Target: a minimum direct gap of 1.65 eV within 0.03 eV for Ga3InS4 (P3m1). Variable: biaxial strain in the (0001) plane. Calculations: vdW-DF-cx, SIESTA. The crystal structures were relaxed beforehand with r2SCAN+D3(BJ). Runs can be made only at -1, 0, +1 and +2 %.

First run, at 0 %: 1.41 eV. The result falls short of the target. To find the direction, a second run is made at -1 %, giving 1.64 eV. The target is 1.65 eV, and this result is within the tolerance. Total: two runs.